Problem: at which thickness of a film with (100) faces does the electron affinity of BSbO4 (I-4) reach 3.17 eV, to within 0.07 eV? This is answered by calculations with HSE06@PBE in GPAW. The geometries used here come from relaxations with r2SCAN. The runs are restricted to 4.8, 7.2, 9.6 and 12 Å, and no other settings are available.

We start at 9.6 Å and obtain 3.46 eV.

The value is above the target. With a single run the direction is unknown, so we try 7.2 Å, which gives 3.18 eV. This is within the tolerance of the target, so the search ends here.